Which of 12 crystals of three elements has a maximum zone-centre phonon frequency without LO shift of 374.7 cm⁻¹, within 20.0 cm⁻¹? The maximum zone-centre phonon frequency without LO shift is calculated with PET-OMat-S in UPET, one candidate at a time. Volume per atom for each candidate, from earlier calculations:

| candidate | structure | volume per atom (Å³) |
|---|---|---|
| FeNi6Pt | P4/mmm | 11.563 |
| Cd2SeS | P3m1 | 27.997 |
| Fe3GeC | Pm-3m | 10.323 |
| Hg3Te2S | P3m1 | 33.554 |
| Si3Ge4Sn3 | R3m | 26.373 |
| GaHgRe2 | P4/mmm | 16.540 |
| Sc4AlN5 | I4/m | 11.001 |
| TaCoW | P3m1 | 15.195 |
| AlCuAg | Pmmm | 18.265 |
| Ni4SiGe3 | Pmn2_1 | 13.267 |
| Ta3Al3C5 | P6_3/mmc | 11.288 |
| CoPt7Si8 | Pm | 14.851 |

For crystals of three elements, earlier results link a larger volume per atom mostly to a lower maximum zone-centre phonon frequency without LO shift. The next candidate is picked accordingly.

First: Ta3Al3C5, giving 864.1 cm⁻¹. To come down, the search turns to a larger volume per atom: Cd2SeS (volume per atom 27.997 Å³) yields 246.9 cm⁻¹. The last two results, joined by a straight line, point to a volume per atom near 24.537 Å³. Si3Ge4Sn3, at 26.373 Å³, comes nearest and gives 361.1 cm⁻¹. So this crystal is the one sought.